Dependence of the minimum optical phonon frequency of HfB2 (P6/mmm) on pressure

Calculations with PBEsol, performed in the unnamed plane-wave code, were used to establish at which pressure the minimum optical phonon frequency of HfB2 (P6/mmm) came to 451.3 cm⁻¹ within a tolerance of 1.0 cm⁻¹. The calculations were restricted to 0, 2.5, 5, 7.5 and 10 GPa, and no other settings were available.

The first run, at 7.5 GPa, gave 468.3 cm⁻¹. This was higher than the target. A single result did not show in which direction to move, so the calculation was repeated at 5 GPa, which gave 462.6 cm⁻¹. A linear estimate put the target at approximately 0.0 GPa. The closest setting that could be used was 0 GPa, where the result was 450.8 cm⁻¹. The value was within the tolerance, so the search concluded after three runs.